For NiCu2Ag3Sn2 (R3m), the pressure is sought at which the density equals 9.86 g/cm³ to within 0.05 g/cm³. The calculations employ SevenNet-l3i5 and were run in SevenNet 0.13.0. The runs are restricted to 0, 4, 8 and 12 GPa, and no other settings are available.

The initial run was made at 0 GPa and produced 9.21 g/cm³. It is established that pressure raises the density. Given that the value so far is too low, the next setting to examine is 8 GPa, and its result is 9.85 g/cm³. This lies within the tolerance of the target, and the search is concluded after two runs.